The target is a Fermi velocity of 5.08 ×10⁵ m/s for KInPd (half-Heusler), with a tolerance of 0.02 ×10⁵ m/s, and the setting to be varied is the pressure. The calculations are done with LDA in SIESTA. All structures entering these calculations had previously been relaxed with PBE. The calculations are possible at the settings 0, 1.5, 3 and 4.5 GPa and at no others.

The first calculation, at 0 GPa, gives 4.92 ×10⁵ m/s. With the first run at an extreme setting and its value too low, all remaining choices lay on one side. Of these, 1.5 GPa was taken next. Its result was 5.09 ×10⁵ m/s. This is close enough to the target to end the search, which took two runs in total. If the results are interpolated, the setting for exactly 5.08 ×10⁵ m/s comes out at roughly 1.41 GPa.